The question here is which of 10 films with (11-20) faces has an electron affinity of 3.664 eV, within 0.050 eV. The electron affinity is calculated with PBE in VASP 6.6.1, one candidate at a time.

Earlier calculations provide the band gap of each candidate, and we list these values here.

```
candidate,crystal structure,film,band gap (eV)
Al4GaAs4P(11-20),R3m,8.0 Å,1.17
Al2GaSb3(11-20),P3m1,4.4 Å,1.29
SiSnC2(11-20),P3m1,8.4 Å,0.30
Ga2AsP(11-20),P3m1,5.9 Å,0.95
ScInCdO4(11-20),R3m,8.7 Å,1.44
Ag2BrCl(11-20),R-3m,6.1 Å,0.74
ZnCd2Hg2Te5(11-20),R3m,4.6 Å,1.64
MgSiN2(11-20),P3m1,9.3 Å,1.68
Pb4TeSeS2(11-20),R3m,4.4 Å,1.59
MgZn3Se2S2(11-20),P3m1,8.0 Å,2.33
```

Since earlier results for films with (11-20) faces show that a larger band gap mostly goes with a smaller electron affinity, this trend serves as a guide in the search.

The search opens with Al4GaAs4P(11-20), whose electron affinity is 4.173 eV. The value lies above the target, so the next candidate should have a larger band gap. We choose ZnCd2Hg2Te5(11-20) (1.64 eV) and obtain 3.642 eV. The result agrees with 3.664 eV within the tolerance, so this is the crystal that was sought.